## Which of the crystals that contain tin reaches the wanted band gap

This section follows a search through 11 crystals that contain tin for a band gap of 1.3 eV, with a tolerance of 0.1 eV, where each candidate was calculated in turn with r2SCAN in VASP 6.6.1. Known from earlier work, the mean nearest-neighbour distance of each candidate appears in the table below.

```
candidate            mean nearest-neighbour distance (Å)
TiSnS4 (I-4)                                      2.2967
Si5Sn3 (Cm)                                       2.4752
SnSiO4 (Pmn2_1)                                   1.8559
InAg4Sn2Sb (I4/mmm)                               2.8498
ZrTiSn2O6 (R3m)                                   2.0041
SnSiO4 (Imm2)                                     1.6886
Li2CdSn (Heusler)                                 2.8962
Ti2SnPbO6 (P4mm)                                  1.9694
ThRu2Sn2 (I4/mmm)                                 2.7600
LaNbSn2O6 (R-3)                                   2.1007
Si3Ge12Sn (Pm)                                    2.4351
```

Among crystals that contain tin, a larger mean nearest-neighbour distance has mostly gone along with a smaller band gap in earlier results, which served as a guide in this search.

For Si3Ge12Sn, the first candidate, the calculated band gap is 0.3 eV. To raise the value, the search moves to a smaller mean nearest-neighbour distance and takes LaNbSn2O6 (2.1007 Å), which gives 2.4 eV. From a straight line through the last two results, the target should lie at a mean nearest-neighbour distance of about 2.2759 Å. Among the remaining crystals, TiSnS4, at 2.2967 Å, is closest and gives 1.3 eV. This is the crystal the search was looking for, so no further candidates were examined.